Picking a crystal by its formation energy among crystals of space group P2/m

The goal: among 11 crystals of space group P2/m, find a formation energy of −3.1581 eV/atom. Within 0.1000 eV/atom is fine. The formation energy comes from LDA, run in VASP, candidate by candidate.

Earlier calculations gave the mean nearest-neighbour distance for every candidate. The table lists them.

| candidate | mean nearest-neighbour distance (Å) |
|---|---|
| Fe3Ni3Au2 | 2.53 |
| NbW2MoSi8 | 2.60 |
| HfSnSe4 | 2.66 |
| TaNbN2 | 2.15 |
| ReMoSe2C2 | 2.17 |
| ZrSi3O8 | 1.81 |
| YScGa2N4 | 2.17 |
| YScAl2N4 | 2.13 |
| TiFe5Co6 | 2.39 |
| YScB2N4 | 1.84 |
| Mg4ZnCdO6 | 2.09 |

Earlier results for crystals of space group P2/m show a pattern. Those with a larger mean nearest-neighbour distance mostly have a higher formation energy. We use that to pick the next candidate. For TiFe5Co6, the formation energy is −0.0349 eV/atom. That's our starting point. That's above the target. We go for a smaller mean nearest-neighbour distance: ZrSi3O8, with 1.81 Å. Result: −3.1779 eV/atom. That is within the tolerance of the target. So we have found it, after two runs.